Finding the pressure at which RuWO5 (I4mm) reaches a wanted maximum atomic spin moment

This search targets a maximum atomic spin moment of 0.550 μB (within 0.010 μB) for RuWO5 (I4mm), varying the pressure. All runs use PBE in VASP. Runs can be performed at 0, 1.5, 3 and 6 GPa, but not at any intermediate setting.

We start at 0 GPa, which gives 0.659 μB. The first run used an end setting of the range and gave a value that is too high, so only settings on one side remain. We therefore continue with 1.5 GPa, which gives 0.614 μB. A straight line through the last two runs reaches the target at about 3.6 GPa. The nearest available setting, 3 GPa, gives 0.574 μB. Going further in the same direction, to 6 GPa, yields 0.514 μB. No available setting meets the tolerance. The neighbours 3 GPa and 6 GPa bracket the target of 0.550 μB, and 3 GPa comes closest at 0.574 μB. Linear interpolation puts the target near 4.2 GPa.

Below is a summary of every run so far, listed in the order they were done.

```
pressure (GPa)  max. spin moment of an atom (μB)
0                                          0.659
1.5                                        0.614
3                                          0.574
6                                          0.514
```